**The biaxial strain in the (001) plane at which HfSiO4 (I4_1/amd) reaches a chosen band gap**

The aim of this search is to find the biaxial strain in the (001) plane at which the band gap of HfSiO4 (I4_1/amd) reaches 5.46 eV, within 0.02 eV. The question is answered with PBEsol calculations in the unnamed code. Runs can be carried out only at -3, -1.5, 0, +1.5 and +3 %, so the answer has to be found among these settings.

Starting at 0 %, the calculation returns 5.37 eV. This falls short of the target. To learn which way the setting has to go, a second run is made at -3 %, giving 5.51 eV. A linear estimate from the last two points puts the target at roughly -1.9 %. The next run is therefore made at -1.5 %, the nearest available setting, and gives 5.46 eV. The value now agrees with the target of 5.46 eV within the tolerance, and the search is complete after three runs.